Going through point defects in crystals that contain manganese for one with the wanted substitution energy

This search goes through 10 point defects in crystals that contain manganese looking for a substitution energy of 1.5 eV (tolerance 0.1 eV). Each candidate is calculated on its own, using PET-OMat-S in UPET.

Earlier calculations give the change in volume per atom for all candidates, collected in this table.

| candidate | crystal structure | defect | change in volume (%) |
|---|---|---|---|
| MnPt3 | Cu3Au type | Bi-doped, cell of 32 atoms | 2.5 |
| Mn3PdTe4 | C2/m | Ni-doped, cell of 32 atoms | -1.4 |
| MnRu2Sb | Heusler | Cr-doped, cell of 32 atoms | 0.0 |
| MgMn2Te3 | P-3m1 | Cu-doped, cell of 36 atoms | -1.1 |
| MnCo2Si | Heusler | Ga-doped, cell of 32 atoms | 0.7 |
| MnAl2FeRh4 | P4/mmm | Ag-doped, cell of 32 atoms | 0.9 |
| MnBe2Co | Heusler | Al-doped, cell of 32 atoms | 1.5 |
| MnAl12 | Im-3 | Zn-doped, cell of 26 atoms | -0.3 |
| MnGa2S4 | I-4 | Sn-doped, cell of 35 atoms | 1.4 |
| MnGa4 | Im-3m | Sn-doped, cell of 30 atoms | 1.4 |

In earlier results for point defects in crystals that contain manganese, those with a larger change in volume per atom mostly showed a higher substitution energy. So we lean on the change in volume per atom when choosing. We started with Cr-doped MnRu2Sb. Its substitution energy comes out at 0.5 eV. That falls short. Trying a larger change in volume per atom with Bi-doped MnPt3 (2.5 %) gives 1.5 eV. So this crystal is the one the search was after. Done after two runs.